Screening films that contain ruthenium for ionisation energy

We seek, among 9 films that contain ruthenium, a crystal whose ionisation energy is 5.05 eV to within 0.05 eV. Each candidate is calculated in turn using r2SCAN in the unnamed plane-wave code. For each candidate, the mean nearest-neighbour distance from earlier calculations is:

| candidate | crystal structure | film | mean nearest-neighbour distance (Å) |
|---|---|---|---|
| NbRuSb(110) | half-Heusler | 8.7 Å | 2.5433 |
| RuS2(001) | Pnnm | 9.0 Å | 2.2184 |
| RuWO4(001) | P-42_1m | 11.3 Å | 1.8741 |
| BaRu2O6(11-20) | P-31m | 5.3 Å | 1.8966 |
| CaRuO3(100) | Pnma | 5.5 Å | 1.9704 |
| SrRu2As2(100) | I4/mmm | 4.2 Å | 2.5490 |
| TiRuO4(010) | Cmmm | 6.6 Å | 1.8773 |
| RuP4(001) | P-1 | 11.6 Å | 2.2159 |
| CaRu2O6(11-20) | P-31m | 10.4 Å | 1.9116 |

The choice is guided by a trend seen in earlier results for films that contain ruthenium: a larger mean nearest-neighbour distance mostly comes with a lower ionisation energy.

A first calculation, for NbRuSb(110), yields an ionisation energy of 4.27 eV. This is too low, so a crystal with a smaller mean nearest-neighbour distance is tried next: RuP4(001), whose mean nearest-neighbour distance is 2.2159 Å. It gives 5.13 eV. A straight line through the last two results puts the target at a mean nearest-neighbour distance of about 2.2464 Å. Of the remaining candidates, RuS2(001) comes nearest (2.2184 Å). It gives 4.98 eV. After three runs, the interval for mean nearest-neighbour distance has narrowed to 2.2159 Å to 2.2184 Å. This follows from the results and from the rule used to choose each candidate. Since no untried candidate lies in the interval, no further run is made. The closest value found was 4.98 eV, obtained for RuS2(001).